## Reaching a target mean nearest-neighbour distance in Bi2TeI (R-3m) by adjusting the biaxial strain in the (0001) plane

This section asks what biaxial strain in the (0001) plane brings the mean nearest-neighbour distance of Bi2TeI (R-3m) to 3.1011 Å. A tolerance of 0.0010 Å applies, and the calculations use PBE+D3 in CP2K 2026.2. Calculations are available only at -3.6, -2.4, -1.2 and 0 %.

Starting at 0 %, the calculation returns 3.1212 Å.

So far the value is too high. The relevant fact is that stretching a crystal usually moves its atoms apart. Accordingly, -1.2 % is tried next. Its result is 3.1114 Å.

A linear estimate based on the two most recent runs gives about -2.5 %. The nearest setting available is -2.4 %, and the result there is 3.1015 Å.

The target of 3.1011 Å is thus met within the tolerance. The search ends after three runs.